The Fermi velocity of Si (I4_1/amd) as a function of strain along [110] under uniaxial stress

The aim was to find the strain along [110] under uniaxial stress at which the Fermi velocity of Si (I4_1/amd) came to 12.727 ×10⁵ m/s, within 0.010 ×10⁵ m/s. The runs used PBEsol in FLEUR. Only a fixed set of settings was available for the simulations: -2.4, -1.2, 0, +1.2 and +2.4 %.

A first calculation at +2.4 % yielded 12.770 ×10⁵ m/s. Since the first run, at one end of the settings, had landed too high, the remaining candidates all lay on one side of it. The calculation at +1.2 % followed and returned 12.724 ×10⁵ m/s. That settled it. The result lay within the tolerance, and two runs had been enough.